### Finding the thickness of a hydrogen-capped film with (001) faces that gives Ge (P4_32_12) a target minimum direct gap

The question here is at which thickness of a hydrogen-capped film with (001) faces the minimum direct gap of Ge (P4_32_12) reaches 4.12 eV, within 0.10 eV, and we answer it with GLLB-SC calculations in GPAW 26.7.0. Structure relaxation was done separately with PBE before the calculations shown here. Runs are only possible at the following settings: 3.6, 5.4, 7.2 and 9 Å.

Starting from 9 Å, the result is 2.00 eV.

The first run used the setting at the very end of the range, and its result came out too low. That leaves only the settings on one side of it, so the next run used 5.4 Å, which gave 2.80 eV.

The value changed the right way but fell short, so we push on to 3.6 Å, which yields 4.08 eV.

With that, the result sits within the tolerance of the target, and the search closes after three runs.